The aim is to identify, among 14 crystals of space group Imm2, a crystal whose Young's modulus is 202.33 GPa to within 8.00 GPa. Candidates are calculated one after another with r2SCAN using VASP.

The mean nearest-neighbour distance of each candidate is known from earlier calculations and is listed below.

```json
[
  {"candidate": "Al2InAs3", "mean nearest-neighbour distance (Å)": 2.480},
  {"candidate": "TaNbP2", "mean nearest-neighbour distance (Å)": 2.531},
  {"candidate": "AlGa2As2P", "mean nearest-neighbour distance (Å)": 2.415},
  {"candidate": "Si3C", "mean nearest-neighbour distance (Å)": 1.930},
  {"candidate": "Al2InSb3", "mean nearest-neighbour distance (Å)": 2.697},
  {"candidate": "In3Sb2As", "mean nearest-neighbour distance (Å)": 2.715},
  {"candidate": "AlB2As3", "mean nearest-neighbour distance (Å)": 2.142},
  {"candidate": "Ga3AsP2", "mean nearest-neighbour distance (Å)": 2.372},
  {"candidate": "CdHg4Se5", "mean nearest-neighbour distance (Å)": 2.671},
  {"candidate": "CdHg4Te5", "mean nearest-neighbour distance (Å)": 2.844},
  {"candidate": "Al3Sb2As", "mean nearest-neighbour distance (Å)": 2.538},
  {"candidate": "Cd3SeS2", "mean nearest-neighbour distance (Å)": 2.564},
  {"candidate": "CdHg4S5", "mean nearest-neighbour distance (Å)": 2.561},
  {"candidate": "Al2InP3", "mean nearest-neighbour distance (Å)": 2.392}
]
```

For crystals of space group Imm2, earlier results indicate that mean nearest-neighbour distance and Young's modulus mostly move in opposite directions. Candidates with a larger mean nearest-neighbour distance are therefore expected to have a lower Young's modulus. Calculated first, Al2InAs3 has a Young's modulus of 99.11 GPa. Since the result is below target, AlB2As3 is chosen for its smaller mean nearest-neighbour distance of 2.142 Å. It gives 202.84 GPa. The result is close enough to 202.33 GPa, so this is the crystal that was looked for. The search took two runs.